At which biaxial strain in the plane normal to [001] does the band gap of BeO (wurtzite) reach 7.45 eV, within 0.03 eV? We answer this with PBE calculations in the unnamed code. The search is limited to -4.06, -0.79, -0.37, 0, +1.95, +2.09 and +2.72 %. Runs at other settings are not possible.

Starting at -4.06 % yields 7.88 eV.
The first run used an end setting and gave a value that was too high. Only settings on one side remain. The next is 0 %, which gives 7.45 eV.
This lies within the tolerance of the target. The search took two runs.